## Target bulk modulus: candidates from elemental crystals

The question is which of 12 elemental crystals has a bulk modulus of 200.0 GPa, to within 10.0 GPa. The bulk modulus is calculated for one candidate at a time with vdW-DF-cx in SIESTA. From earlier work, the volume per atom of each candidate is as follows.

```
candidate  structure  volume per atom (Å³)
Au               bcc                  17.5
Cu               fcc                  11.5
Ta               bcc                  17.8
Si             Pm-3m                  16.4
S               Cmmm                  16.9
W                bcc                  15.9
Sn          P6_3/mmc                  35.9
Nb               bcc                  17.7
Ir               fcc                  14.2
Ge          P4_32_12                  21.4
Pd               fcc                  14.6
Bi             Pm-3m                  33.9
```

For elemental crystals, earlier data show a lower bulk modulus mostly accompanying a larger volume per atom. That trend informs which candidate comes next.

A first run on Sn returns a bulk modulus of 40.6 GPa.

As the result is below the target, the next candidate should have a smaller volume per atom. Ta, at 17.8 Å³, comes out at 208.8 GPa.

That matches the target of 200.0 GPa. Search closed after two runs.